### Which biaxial strain in the (0001) plane gives Pt4Bi7Sb (R3) the wanted density

At what biaxial strain in the (0001) plane does the density of Pt4Bi7Sb (R3) reach 12.40 g/cm³, within 0.02 g/cm³? Calculations with PET-OMat-S in UPET 0.3.1 answer the question. The calculations could be run only at -1.6, -0.8, 0, +0.8 and +1.6 %.

The search begins at 0 %, which gives 12.49 g/cm³. So far the value is too high. Physics tells us that stretching a crystal usually lowers its density. That points the search toward +0.8 %. The run there gives 12.41 g/cm³. It lies within the tolerance of the target. No further run is needed.